Which of 10 crystals of space group Cm has a minimum optical phonon frequency of 34 cm⁻¹, within 3 cm⁻¹? The minimum optical phonon frequency is calculated for one candidate at a time with PET-OMAD-S+D3(BJ) in UPET.

The table below lists the known mean atomic mass of every candidate.

```
candidate    mean atomic mass (u)
BiSb5Te6Se3                 121.4
In6SbAsP4                    84.1
Al5InP6                      36.3
Ga6SbAsP4                    61.6
Al6SbAsP4                    40.2
AlGaInSb3                    96.1
YAl4GaN6                     29.2
Al4Te2SeS                    59.3
Si5SnC6                      27.6
ScGa2In3P6                   59.6
```

In crystals of space group Cm, as earlier results show, those with a higher mean atomic mass mostly have a lower minimum optical phonon frequency. The search is directed accordingly. For Al4Te2SeS, the first candidate, the minimum optical phonon frequency comes out as 39 cm⁻¹. With the result above the target, we continue with Ga6SbAsP4, whose mean atomic mass is higher at 61.6 u. It gives 60 cm⁻¹. Against the expected trend, Ga6SbAsP4 moves the result away from the target, which shows that the mean atomic mass is not all that counts. We continue the search. Since the result is too high, the next candidate should have a higher mean atomic mass. We choose In6SbAsP4, with 84.1 u, and obtain 43 cm⁻¹. From the last two results, a linear estimate suggests a mean atomic mass of about 96.0 u. We therefore calculate AlGaInSb3, whose mean atomic mass of 96.1 u is the closest left, and obtain 42 cm⁻¹. Because this is too high, the search moves to BiSb5Te6Se3, a crystal with a higher mean atomic mass of 121.4 u. Its result is 35 cm⁻¹. No further crystals need to be examined, since this one meets the target within the tolerance.